## Looking through crystals of space group P-4m2 for the target minimum direct gap

Which of 11 crystals of space group P-4m2 reaches a minimum direct gap of 1.62 eV, within 0.08 eV? We compute candidates one by one using TPSS in VASP. Before these calculations, another method, PBE, relaxes the crystal structures.

We already have the mean atomic mass of each candidate, listed here:

```
candidate  mean atomic mass (u)
HfPbO4                     74.9
GeSnC14                    22.5
ZrSiO4                     30.6
Pb2SeS                    131.4
HfTiO4                     48.4
Al3Sb2As                   66.6
AlInAs2                    72.9
Zn2SeS                     60.4
ZrHf3O8                    62.9
ZrHf3Se8                  104.9
Si14GeSn                   36.5
```

For crystals of space group P-4m2, earlier results link a higher mean atomic mass to a smaller minimum direct gap in most cases. That guides which candidate comes next.

We begin the search at AlInAs2, which yields 0.67 eV. That is too low, so we move to a crystal with a lower mean atomic mass: HfTiO4, at 48.4 u. It gives 2.48 eV. A straight line through the last two results puts the target at a mean atomic mass of about 60.0 u. Of the candidates left, Zn2SeS comes nearest (60.4 u) and gives 1.67 eV. Zn2SeS meets the target with 1.67 eV. The search ends after three runs.